This section describes a search among 8 crystals of space group P-3m1 for a shear modulus of 149.1 GPa (tolerance 5.0 GPa). Candidates were calculated sequentially with PET-OMat-S in UPET. The mean nearest-neighbour distance of each candidate, as known from earlier calculations, is listed in the table below.

| candidate | mean nearest-neighbour distance (Å) |
|---|---|
| Nb4BP2N | 2.3391 |
| ZrTi5N6 | 2.1460 |
| LaAl2N3 | 2.1901 |
| Mg4CdSnO6 | 2.1973 |
| ZrTaN2 | 2.2533 |
| Al2PdGe2 | 2.6518 |
| AuRhSn2 | 2.7356 |
| MgPb2Te2Se | 3.0611 |

For crystals of space group P-3m1, earlier calculations indicate that the shear modulus is mostly lower where the mean nearest-neighbour distance is larger. This relation informed the order in which candidates were examined.

The first calculation, for ZrTaN2, yields a shear modulus of 134.3 GPa. As the result falls short of the target, we turned to LaAl2N3, whose mean nearest-neighbour distance is smaller (2.1901 Å). The calculated value is 64.9 GPa. For LaAl2N3, the value departs from the target instead of approaching it. The mean nearest-neighbour distance alone therefore does not account for the trend. Since the result is too low, a candidate with a smaller mean nearest-neighbour distance was selected, namely ZrTi5N6 (2.1460 Å), which gives 149.6 GPa. This crystal meets the requirement, and no further candidates were examined.